A screen of crystals of space group Pm by formation energy

This part of the data set asks which of 11 crystals of space group Pm has a formation energy of −0.51 eV/atom, within 0.06 eV/atom. The formation energy is calculated for one candidate at a time with MACE-MPA-0 in MACE 0.3.16. Previous calculations provide the volume per atom of each candidate. They are summarised in the table below.

| candidate | volume per atom (Å³) |
|---|---|
| Al2Ga2PN3 | 13.102 |
| Ga3InSbAs2P | 25.988 |
| Ti2CoPdSi4 | 14.586 |
| Ba2SrTi3O9 | 13.087 |
| Al3Ga2In3N8 | 12.714 |
| CoNi5PdIrSi8 | 12.681 |
| CdGeH2O4 | 9.440 |
| Al3InAs3P | 24.102 |
| ScAlB2N4 | 8.723 |
| Zr2Si2GeSnN8 | 14.017 |
| MgZn3O4 | 12.337 |

The choice of candidates is guided by earlier results for crystals of space group Pm. In these, a larger volume per atom has mostly come with a higher formation energy. The search starts with Al2Ga2PN3, whose formation energy turns out to be −0.70 eV/atom. That is below the target. The next candidate therefore has a larger volume per atom: Zr2Si2GeSnN8, at 14.017 Å³, which gives −0.70 eV/atom. To bring the result up, the search picks a crystal with a larger volume per atom: Ti2CoPdSi4 (14.586 Å³). It gives −0.46 eV/atom. The search stops here, since this crystal is the one that was looked for.